Picking a crystal by formation energy among crystals of space group P4/mmm

I wanted one of 9 crystals of space group P4/mmm with a formation energy of −2.361 eV/atom, within 0.090 eV/atom. The candidates were calculated one by one with PBEsol in VASP 6.6.1. For each candidate, the mean nearest-neighbour distance is already available from earlier calculations:

| candidate | mean nearest-neighbour distance (Å) |
|---|---|
| SrTiSnPbO6 | 2.139 |
| Sr2ScAsO6 | 2.059 |
| TaRhRu2 | 2.714 |
| Al4CuRh | 2.519 |
| Fe2Pd9Pt | 2.677 |
| TaCu | 2.733 |
| Hg3PbTe3Se | 2.971 |
| Ca2VInO6 | 2.071 |
| TiZn2Ni | 2.525 |

For crystals of space group P4/mmm, earlier results suggest that those with a larger mean nearest-neighbour distance mostly have a higher formation energy too. That helps narrow down which candidate to try.

Sr2ScAsO6 comes first, at −2.599 eV/atom. Too low means going to a larger mean nearest-neighbour distance. For SrTiSnPbO6 (mean nearest-neighbour distance 2.139 Å) the result is −2.354 eV/atom. This one meets the target of −2.361 eV/atom, so the search ends here after two runs.